This search looks among 9 films that contain aluminium for a work function of 4.76 eV within 0.03 eV. Candidates are taken one by one, and each is calculated with PBEsol in GPAW.

The mean nearest-neighbour distance of each candidate is known from earlier calculations and is listed in the table below.

| candidate | crystal structure | film | mean nearest-neighbour distance (Å) |
|---|---|---|---|
| TiAlCoIr(110) | – | 8 Å, Ti at the surface | 2.50 |
| ZnAlPd(110) | – | 8 Å, Zn at the surface | 2.49 |
| AlCuAg(11-20) | P3m1 | 7.0 Å | 2.53 |
| LiAl(110) | Fd-3m | 6.7 Å | 2.71 |
| Al4Ni3(001) | C2/m | 4.5 Å | 2.38 |
| MgAl2(0001) | – | 7 Å, Al at the surface | 2.96 |
| AlB2(11-20) | P6/mmm | 10.5 Å | 1.91 |
| Ti2Al3Co(110) | P4mm | 6.1 Å | 2.54 |
| ScAlAg2(110) | Heusler | 4.6 Å | 2.73 |

Among films that contain aluminium, a larger mean nearest-neighbour distance has mostly gone with a smaller work function in earlier results. This guides which candidate to try next.

First, LiAl(110) is calculated, with a result of 4.09 eV. This is too low, so we move to a crystal with a smaller mean nearest-neighbour distance: AlB2(11-20), with 1.91 Å. It gives 4.75 eV. The result is within the tolerance, so this is the crystal we were looking for.